The aim is to find, among 14 crystals that contain nitrogen, one with a minimum direct gap of 4.5 eV (tolerance 0.1 eV). Candidates are calculated one by one using rev-vdW-DF2 in CP2K. The calculations use structures previously relaxed with a different method, PBE. The candidates and their previously known mean atomic mass are listed here.

```
candidate,mean atomic mass (u)
Y2InN3 (Immm),56
Sc4Ga3BN8 (Pm),32
AlBN2 (P3m1),16
Al3GaIn2P2N4 (P1),42
Al6PN5 (Cm),22
ScAl2GaN4 (Pm),28
ScBN2 (Pna2_1),21
Si3N4 (P6_3/m),20
Ge2SiN4 (Pm),33
Zr3Ge3N8 (R3),43
Ge3N4 (I-43d),39
Ge3Sn3N8 (R3),49
YTaN2F2 (P-4m2),56
SiGe5N8 (Pm),36
```

Among crystals that contain nitrogen, a higher mean atomic mass has mostly gone with a smaller minimum direct gap in earlier results. The search used this as a guide.

A first calculation for Y2InN3 returns 1.5 eV.

With the result too low, the next choice is Al6PN5, which has a lower mean atomic mass (22 u). The calculation gives 0.8 eV.

Contrary to the rule of thumb, Al6PN5 ended up further from the target. Evidently mean atomic mass is not all that counts. The search goes on. As the result falls short of the target, the next candidate has a lower mean atomic mass. AlBN2 (16 u) yields 4.9 eV.

On a linear estimate the target corresponds to a mean atomic mass of about 17 u. Among those left, Si3N4 lies closest with 20 u. Its result is 4.5 eV.

That matches 4.5 eV closely enough, so the search stops after four runs.